Among 15 point defects in crystals that contain silicon, one with a maximum gap near the Fermi level of 1.345 eV, within 0.100 eV, was sought. The maximum gap near the Fermi level was calculated for one candidate at a time with the unnamed code at the r2SCAN level.

The distance to the site's neighbours of each candidate is known from earlier calculations and is listed below.

| candidate | crystal structure | defect | mean distance to neighbours (Å) |
|---|---|---|---|
| Si13Sn | R3 | Co-doped, cell of 28 atoms | 2.282 |
| BeAg2SiS4 | I-4 | Sb-doped, cell of 40 atoms | 2.505 |
| SiC | R3m | B-doped, cell of 40 atoms | 1.770 |
| ZnAg2SiS4 | Pc | As-doped, cell of 32 atoms | 2.468 |
| Li2SiO3 | Cmc2_1 | Cd-doped, cell of 36 atoms | 2.355 |
| Ag2SiTe3 | Cmc2_1 | Hg-doped, cell of 36 atoms | 2.874 |
| HfSi5C6 | Pm | N-doped, cell of 24 atoms | 1.952 |
| ZrHfSiGeO8 | I-4 | Nb-doped, cell of 48 atoms | 2.185 |
| Si7Ge | Cm | 2.38% Al | 2.432 |
| Ca3SiO | Imma | 12.5% S | 2.588 |
| SiSn6O8 | F-43m | Pb-doped, cell of 30 atoms | 2.226 |
| MgSiO3 | C2/c | Sb-doped, cell of 60 atoms | 1.975 |
| Al2SiGeO7 | Cm | 14.3% F | 1.601 |
| Si3SnC4 | P3m1 | N-doped, −1.5% biaxial strain in the (0001) plane, cell of 32 atoms | 1.944 |
| Hg2SiGeP4 | I-4 | Te-doped, cell of 40 atoms | 2.776 |

For point defects in crystals that contain silicon, it was found earlier that the maximum gap near the Fermi level is mostly smaller where the distance to the site's neighbours is larger. This trend is used in selecting candidates.

The calculations began with Ca3SiO with 12.5% S, whose maximum gap near the Fermi level came out as 0.520 eV.

The value falls short of the target. Accordingly, Cd-doped Li2SiO3, whose distance to the site's neighbours is smaller at 2.355 Å, was calculated next and yielded 4.114 eV.

A linear estimate from the last two results indicated a distance to the site's neighbours of about 2.535 Å. The nearest remaining candidate, Sb-doped BeAg2SiS4 (2.505 Å), yielded 1.238 eV.

A linear estimate from the last two results placed the target at a distance to the site's neighbours of about 2.499 Å. The nearest candidate left was As-doped ZnAg2SiS4 (2.468 Å), which gave 1.420 eV.

This crystal is therefore the one that was sought, and the search is ended.